To find which of 11 crystals of space group P4/mmm has a density of states near the Fermi level of 0.22 states/eV per atom within 0.02 states/eV per atom, candidates are calculated singly with optB88-vdW in CP2K. Known values of the mean atomic mass for all candidates are given below.

```
candidate	mean atomic mass (u)
InTl2Bi3	191.75
LiCuH2	18.13
TaNbB2	73.87
TiAlPt2	116.25
HgPtTeSe	150.56
ZnPbTeS	108.06
HfTaC2	95.87
NbIr	142.56
ZnPtTeSe	116.76
NaLaPb2O6	67.23
TaMoC2	75.23
```

The choice among crystals of space group P4/mmm is guided by earlier results. Within crystals of space group P4/mmm, a higher mean atomic mass mostly comes with a higher density of states near the Fermi level.

1. First, TaMoC2 is calculated: 0.47 states/eV per atom.
2. This is too high, so a crystal with a lower mean atomic mass is next: LiCuH2, at 18.13 u. It gives 0.06 states/eV per atom.
3. With the value too low, the next candidate is NaLaPb2O6, with a higher mean atomic mass (67.23 u). It yields 0.21 states/eV per atom.

This crystal meets the target of 0.22 states/eV per atom, so the search stops here.